In this part I wanted to find out at which pressure the volume per atom of YbPd2Pb2 (I4/mmm) reaches 23.29 Å³, within 0.06 Å³. To answer this I ran calculations with PBEsol in VASP. My calculations are limited to the settings 0, 1.5, 3 and 4.5 GPa.

For a starting point I chose 0 GPa. This gave 24.22 Å³. The value so far was too high. Since pressure lowers the volume per atom, I moved to 1.5 GPa, which gave 23.75 Å³. The straight line through the two most recent points meets the target at about 3.0 GPa, so I chose 3 GPa as the nearest possible setting. This gave 23.31 Å³. Because this result is within the tolerance of the target, I did not need any further runs.